# Finding the strain along [110] under uniaxial stress that gives CsKTeCl6 (F-43m) a chosen volume per atom

We want the volume per atom of CsKTeCl6 (F-43m) to come to 30.996 Å³, within 0.030 Å³, and ask which strain along [110] under uniaxial stress achieves this. The answer comes from PET-MAD-S 1.6 calculations in UPET. Only the settings -2, -1, 0, +1 and +2 % are open to calculation, and no values in between can be tried.

Starting at 0 %, we find 30.907 Å³. So far the value is too low. Physics gives a clear hint here: stretching a crystal usually gives it more volume. Following that hint, we move to +1 % and obtain 31.061 Å³. No available setting meets the tolerance. The neighbours 0 % and +1 % bracket 30.996 Å³, yet both miss it by too much. The best we can offer is +1 %, which gives 31.061 Å³. Interpolating linearly between them puts the target at roughly +0.6 %.